At which biaxial strain in the (0001) plane does the mean nearest-neighbour distance of Si5Ge3Sn2 (R3m) reach 2.489 Å, give or take 0.001 Å? Calculations with PBE in SIESTA 5.4.2 can answer that. Runs are possible at -0.75, 0, +0.75 and +1.5 %, and at no other settings.

The first run, at −0.75 %, gives 2.470 Å. The value so far is too low. Since stretching a crystal usually moves its atoms apart, the next setting to try is 0 %, which gives 2.477 Å. A linear estimate from the last two runs points to about +1.29 %. The nearest setting we can use is +1.5 %, and it gives 2.489 Å. This is close enough to the target of 2.489 Å, and the search stops.